Goal: among 12 crystals that contain selenium, find one with a longitudinal speed of sound of 4.2 km/s, within 0.1 km/s. Longitudinal speed of sound is calculated one candidate at a time with PET-OMat-S in UPET 0.3.1.

Mean atomic mass, already available, per candidate:

```
candidate    structure  mean atomic mass (u)
Rb2Li2SeS         Pmm2                  49.3
Cd4TeSe2S         Pmm2                  95.9
Cu2B2SeS3           C2                  40.5
NaAsSe2           R-3m                  64.0
CuAgHgGeSe4       Ama2                  95.1
ZnCd3Se4         P-43m                  89.8
GaCu2BiSe4         I-4                  90.2
Ba2Sr2TeSe3     P4/mmm                 101.8
ZnIn2TeSe3          Cm                  94.2
Ga2AgAsSeS      C222_1                  72.2
CrHSe2            Cmcm                  52.7
Ca3SeS2          P-6m2                  43.9
```

Earlier results on crystals that contain selenium show a trend: where mean atomic mass is higher, longitudinal speed of sound is mostly lower. Candidates are chosen with this in mind.

1. Starting with ZnIn2TeSe3, the longitudinal speed of sound comes out as 3.1 km/s.
2. This lies below the target. A crystal with a lower mean atomic mass is tried next: Ga2AgAsSeS, at 72.2 u. The result is 4.2 km/s.

Ga2AgAsSeS meets the target with 4.2 km/s, after two runs.